# Tuning the minimum direct gap of Ge3N4 (P31c) by biaxial strain in the (0001) plane

At which biaxial strain in the (0001) plane does the minimum direct gap of Ge3N4 (P31c) reach 2.69 eV, within 0.02 eV? revPBE calculations in VASP 6.6.1 answer this. The crystal structures were relaxed beforehand with PBEsol. Calculations are available only at -2.4, -1.6, -0.8 and 0 %.

Starting at 0 %, the run gives 2.35 eV. Because the first run, at the end of the range, gave too low a value, all remaining candidates lie on one side. The next is -1.6 %, with a result of 2.68 eV. This is within the tolerance of the target, and the search ends after two runs.